**Screening crystals that contain scandium for a wanted density**

We have 10 crystals that contain scandium and want the one whose density is 4.4 g/cm³, within 0.3 g/cm³. Each candidate gets its own PET-OMat-S calculation in UPET, one after another. We already know the mean atomic mass of all the candidates:

```
candidate     structure  mean atomic mass (u)
ScTaFe4          P6_3mc                  74.9
Sc4Ga2PtIr         R-3m                  88.3
ScGaPt2         Heusler                 126.2
YScIn2N4           Fmmm                  52.4
Lu3ScOs8           P3m1                 174.3
ScHfN2           P4/nmm                  62.9
CaSc2NbO6           R32                  31.9
Sc2SeS             R-3m                  50.2
K3ScCl6           Fm-3m                  37.5
Sc2Al2GaInN6         P1                  34.4
```

Among earlier results for crystals that contain scandium, those with a higher mean atomic mass mostly have a higher density, so that is what guides the choice here.

First up is ScGaPt2, which gives 12.7 g/cm³. We're above the target, so we pick K3ScCl6, whose mean atomic mass of 37.5 u is lower. That gives 1.9 g/cm³. Drawing a straight line through the last two points, the target should sit near a mean atomic mass of 58.0 u. The closest remaining candidate is ScHfN2, at 62.9 u, which gives 9.0 g/cm³. Following a straight line through the last two results lands at a mean atomic mass near 46.4 u. Sc2SeS, at 50.2 u, is the nearest remaining match, and it gives 4.3 g/cm³. So this is the crystal we were looking for.